The aim is to find the pressure at which the band gap of ZnCd3Se4 (Pm) comes to 0.66 eV, within 0.01 eV. Calculations with PBEsol in VASP are used for this. Runs may be made at 0, 2, 4 and 8 GPa. No other settings are possible.

The search begins at 8 GPa, with a result of 0.82 eV. The first value, obtained at the extreme setting, exceeds the target. Only one side is left open, and the next run, with 2 GPa, gives 0.66 eV. This agrees with the target of 0.66 eV within the tolerance. The search stops.